Which of the point defects in crystals that contain niobium has the wanted defect formation energy

Among 14 point defects in crystals that contain niobium, we looked for one with a defect formation energy of 2.69 eV, within 0.20 eV. The defect formation energy was calculated with PBE in VASP, candidate by candidate.

Earlier calculations gave the maximum shift of a host atom of each candidate. The table lists them.

| candidate | crystal structure | defect | max. shift of a host atom (Å) |
|---|---|---|---|
| TiNbN2 | P-6m2 | Ti vacancy, cell of 35 atoms | 0.10 |
| KNaNbSbO6 | F-43m | Na-on-Nb antisite, cell of 40 atoms | 0.32 |
| Zr3NbC4 | R-3m | Zr-on-Nb antisite, cell of 32 atoms | 0.04 |
| Li16Nb2N8O | R-3 | Li vacancy (next to 6 Li and 4 N), cell of 26 atoms | 0.22 |
| NbRu3 | Cu3Au type | Ru-on-Nb antisite, cell of 32 atoms | 0.06 |
| YNbSi4 | Amm2 | Nb interstitial, cell of 31 atoms | 0.29 |
| NbC | rock salt | C interstitial, cell of 33 atoms | 0.52 |
| NbMoN2 | P6_3/mmc | H interstitial, cell of 33 atoms | 0.10 |
| NbAlPb2O6 | P4/mmm | O vacancy (next to 1 Al and 1 Nb), cell of 29 atoms | 0.13 |
| NbSi2 | P6_222 | Nb vacancy, cell of 26 atoms | 0.16 |
| NbH2 | fluorite | H vacancy, cell of 47 atoms | 0.03 |
| ZrNbN2 | P-3m1 | Zr vacancy, cell of 31 atoms | 0.07 |
| TaNbB2O8 | I-4m2 | Nb-on-Ta antisite, cell of 48 atoms | 0.00 |
| TaNbWP3 | P3m1 | P-on-W antisite, cell of 24 atoms | 0.07 |

The choice followed earlier results for point defects in crystals that contain niobium. In these, the defect formation energy was mostly higher where the maximum shift of a host atom was larger.

First came the H vacancy in NbH2. Its defect formation energy was −0.06 eV.

The result was below the target. We chose the Nb vacancy in NbSi2, whose maximum shift of a host atom was larger at 0.16 Å. It gave 2.23 eV.

A straight line through the last two results put the target at a maximum shift of a host atom of about 0.19 Å. Of the crystals left, the Li vacancy in Li16Nb2N8O came nearest, with 0.22 Å. It gave 2.70 eV.

This crystal met the target of 2.69 eV. The search ended.